To find which of 14 crystals that contain silver reaches a bulk modulus of 140.6 GPa (within 4.0 GPa), I ran PET-OMat-S in UPET on one candidate after another. From earlier calculations I already had the formation energy of each candidate:

| candidate | formation energy (eV/atom) |
|---|---|
| NiCu2Ag2PdSn2 (Pm) | -0.0600 |
| AlInAg2Te4 (I-4) | -0.3351 |
| VMnAg5 (Cm) | 0.2377 |
| Ni3Ag4Mo (R3m) | 0.3072 |
| AgMo (P2_1/m) | 0.3977 |
| Ni2Cu3Ag (Pm) | 0.0999 |
| Al6Ag2AsP3Te4 (Fmm2) | -0.4296 |
| CoAg (P4/nmm) | 0.2198 |
| ZrAg3B2 (P6/mmm) | 0.5598 |
| Al3FeNi3Ag (P4mm) | -0.3844 |
| TiAl2Ag (R3m) | -0.0700 |
| In2CuAgSe4 (Ama2) | -0.3931 |
| Cd3Cu7Ag2 (P-4m2) | 0.0722 |
| TlFeAg2S4 (I-4) | -0.1748 |

In earlier results for crystals that contain silver, the ones with a higher formation energy mostly had a higher bulk modulus, which is what I used here.

For AlInAg2Te4, my first candidate, the bulk modulus is 38.8 GPa. That is too low. The next candidate has a higher formation energy. It is AgMo, at 0.3977 eV/atom, and it gives 144.4 GPa. This is the one, and the search ends here.